Target band gap in crystals of space group I-42m

The aim is to find which of 14 crystals of space group I-42m has a band gap of 3.885 eV, within 0.200 eV. The band gap is calculated for one candidate at a time with revPBE in GPAW. The crystal structures were relaxed with PBEsol before these calculations.

The following table gives the known mean atomic mass of each candidate.

| candidate | mean atomic mass (u) |
|---|---|
| In2Ag7Au5Sn2 | 138 |
| ZnTl2GeSe4 | 108 |
| MnIn2SnTe4 | 114 |
| SrSn2PbO6 | 63 |
| MnIn2PbTe4 | 125 |
| MnAg2SnS4 | 65 |
| SrTi2PbO6 | 49 |
| ZrMnIn2Te4 | 111 |
| SrCaSn2O6 | 46 |
| BaSrZr2O6 | 50 |
| SrHf2PbO6 | 75 |
| Na3VO4 | 23 |
| K3VO4 | 29 |
| Cs3VO4 | 64 |

The candidates are crystals of space group I-42m. For such crystals of space group I-42m, earlier results link a higher mean atomic mass with a smaller band gap in most cases. The choice relies on this link.

Starting with Cs3VO4, the result is 3.457 eV. The value falls short of the target, so the search moves to a lower mean atomic mass. BaSrZr2O6, at 50 u, gives 3.627 eV. On a linear estimate, the target corresponds to a mean atomic mass of about 29 u. Among the candidates not yet tried, K3VO4 is closest with 29 u. Its result is 3.874 eV. This crystal is the one that was looked for, and the search ends here.